We search 11 crystals that contain scandium for one with a band gap of 2.663 eV, within 0.100 eV, computing candidates one by one with LDA in SIESTA.

Earlier calculations give the mean nearest-neighbour distance of each candidate, listed below.

| candidate | mean nearest-neighbour distance (Å) |
|---|---|
| YSc2In2N5 (R-3m) | 2.2770 |
| YSc4AlIn2N8 (C2/m) | 2.2088 |
| Sc4SN3 (Pm-3m) | 2.3099 |
| Sc2TaNbO8 (P1) | 1.9822 |
| ScInO3 (R-3c) | 2.0483 |
| YScAlN3 (Imm2) | 2.1391 |
| Sc2ZnIr (Heusler) | 2.7596 |
| ScAl5N6 (R32) | 1.9111 |
| Sc5InN6 (C2/m) | 2.1968 |
| Mg2Sc2Te2S3 (P-3m1) | 2.5261 |
| YScAl2N4 (P1) | 2.0699 |

Guiding the search is a trend seen earlier in crystals that contain scandium, whose members with a larger mean nearest-neighbour distance mostly show a smaller band gap.

1. Starting from YSc2In2N5, the calculated band gap is 0.580 eV.
2. Since the result falls short, the next pick has a smaller mean nearest-neighbour distance: ScAl5N6 at 1.9111 Å, yielding 2.685 eV.

This crystal is the one sought, so the search ends after two runs.